The aim is to find the strain along [001] under uniaxial stress at which BeGeP2 (I-42d) has a volume per atom of 18.42 Å³, within 0.03 Å³. Method: RPBE in VASP 6.6.1. The available settings are -3, -1.5, 0, +1.5 and +3 %, and no others can be run.

First run: 0 %, result 18.12 Å³. The value so far is too low. Since stretching a crystal usually gives it more volume, the next setting is +3 %. It gives 18.41 Å³. That result is close enough to 18.42 Å³. The search stops after two runs.